The aim is to identify, among 12 crystals of two elements, a crystal with a band gap within 0.2 eV of 4.4 eV. The band gap is obtained with SCAN in VASP 6.6.1 for a single candidate at a time.

Known in advance for all candidates is the mean atomic mass, as listed here:

| candidate | mean atomic mass (u) |
|---|---|
| Nb3Ir (Pm-3n) | 118 |
| Cs2O (Pnma) | 94 |
| SrTe (rock salt) | 108 |
| RuW (P4/nmm) | 142 |
| HfO2 (P4_2/nmc) | 70 |
| MgO (zinc blende) | 20 |
| Ta3Sb (Pm-3n) | 166 |
| MoP (WC type) | 63 |
| BaCl2 (fluorite) | 69 |
| SnO2 (Pa-3) | 50 |
| CaPt2 (cubic Laves) | 143 |
| Si3N4 (I-43d) | 20 |

The choice follows a trend seen in earlier results for crystals of two elements, in which a higher mean atomic mass mostly goes with a smaller band gap. The search begins with CaPt2. Its band gap is calculated to be 0.0 eV. This is too low, so a crystal with a lower mean atomic mass is taken next: SnO2, whose mean atomic mass is 50 u. It gives 1.5 eV. Since the value is too low, MgO is calculated next, its mean atomic mass (20 u) being lower. The result is 4.3 eV. The search thus ends with this crystal, whose value matches the target of 4.4 eV within the tolerance.